Tuning the in-plane stress of Li3V3SeS5 (Cm) by varying the biaxial strain in the (001) plane

Using PET-OMAD-S in UPET, we searched for the biaxial strain in the (001) plane at which Li3V3SeS5 (Cm) has an in-plane stress of -2.4 GPa, within 0.2 GPa. Only -1.5, -0.75, +0.75 and +1.5 % are available as settings for the runs.

The run at +1.5 % gives 2.2 GPa. It is known that more stretching needs more tensile stress. The result so far was too high, so the next setting was +0.75 %. This gave 1.1 GPa. From a straight line through the last two results, the target lies at about -1.64 %. At -1.5 %, the closest setting, the value is -2.4 GPa. This lies within the tolerance, which ends the search after three runs.

All runs described above are collected in the following table, in order.

| strain (%) | in-plane stress (GPa) |
|---|---|
| 1.5 | 2.2 |
| 0.75 | 1.1 |
| -1.5 | -2.4 |